The goal is a change in volume per atom of 0.440 %, within 0.060 %. We test 13 oxygen-doped crystals one by one, using PBEsol in VASP 6.6.1.

The table lists the distance to the site's neighbours of each candidate, taken from earlier calculations.

```
candidate  crystal structure                     defect  mean distance to neighbours (Å)
ScZrAgS4                Imma  O-doped, cell of 28 atoms                             2.34
ZrTi4N5                 I4/m  O-doped, cell of 30 atoms                             2.24
Hf3AlN                  Cmcm  O-doped, cell of 30 atoms                             2.26
HfTa4NbC6               P2/m  O-doped, cell of 24 atoms                             2.34
Si3Ge3N8                  C2  O-doped, cell of 28 atoms                             1.93
HfN                rock salt  O-doped, cell of 32 atoms                             2.33
Ta2W3CN4               P-6m2  O-doped, cell of 40 atoms                             2.23
InAlN2                   R3m  O-doped, cell of 28 atoms                             2.09
Al5InN6                 P3m1  O-doped, cell of 48 atoms                             1.98
TiMoN2                 P-3m1  O-doped, cell of 36 atoms                             2.18
AlAgS2                 I-42d  O-doped, cell of 32 atoms                             2.51
ScCrC2              P6_3/mmc  O-doped, cell of 32 atoms                             2.06
AlGaIn4N6               P3m1  O-doped, cell of 36 atoms                             2.14
```

The choice follows a trend from earlier results for oxygen-doped crystals: where the distance to the site's neighbours is larger, the change in volume per atom is mostly smaller.

For O-doped HfTa4NbC6, the first candidate, the change in volume per atom is 0.293 %. Below the target, the search moves to a smaller distance to the site's neighbours and takes O-doped HfN (2.33 Å). This gives 0.149 %. O-doped HfN breaks the rule of thumb. Its result lies further from the target. Other factors besides distance to the site's neighbours matter. The search continues. Since the value is too low, we try O-doped ZrTi4N5. Its distance to the site's neighbours of 2.24 Å is smaller. The result is 0.293 %. A linear estimate from the last two results points to a distance to the site's neighbours near 2.15 Å. The closest remaining candidate is O-doped AlGaIn4N6 (2.14 Å). Its result is 0.439 %. The tolerance is met. The search is complete after four runs.